## Crystals of space group P4/mmm screened for a prescribed density

This section describes a search among 12 crystals of space group P4/mmm for a density of 9.68 g/cm³, with a tolerance of 0.30 g/cm³. Calculations are performed with PET-OMat-S in UPET, one candidate at a time. The candidates are listed below together with their mean atomic mass, which is known beforehand.

```
candidate,mean atomic mass (u)
HfGeN2,70
K4Cd2CS2,51
ZnFe2Co,59
NbCo2Ru,78
Sr2MnFeO6,38
FeNi9Pt2,81
CsLaSn2S6,70
La2CuAu,135
Fe13Pt3,82
MnFe5Co2Pt2,84
ZnPbS2,84
Al7In,38
```

For crystals of space group P4/mmm, it is known from earlier results that a higher mean atomic mass is mostly accompanied by a higher density. This trend is used to select the next candidate.

1. As the first candidate, K4Cd2CS2 is calculated, and its density comes out as 2.99 g/cm³.
2. This result is below the target, so a crystal with a higher mean atomic mass is taken next: MnFe5Co2Pt2, whose mean atomic mass is 84 u. It gives 11.26 g/cm³.
3. Drawing a straight line through the last two points, the target should sit near a mean atomic mass of 78 u. NbCo2Ru is nearest among those left, with 78 u, and comes out at 9.92 g/cm³.

With this result inside the tolerance, the crystal is identified as the one sought, after three runs.